We looked for the biaxial strain in the (0001) plane at which Ga2TeSe (P6_3mc) has an in-plane stress of 0.8 GPa, to within 0.2 GPa, using r2SCAN+D3(BJ) in GPAW. Calculations could be set up at -1.6, -0.8, +0.8 and +1.6 % and at no other settings.

Starting at -0.8 %, we obtained -0.9 GPa. Because more stretching needs more tensile stress and the last result was too low, the next setting followed directly: +1.6 %. Its run gave 1.6 GPa. Drawing a straight line through the last two results put the target near +0.83 %. The closest setting we could use was +0.8 %. It gave 0.8 GPa. This was within the tolerance, so the search ended after three runs.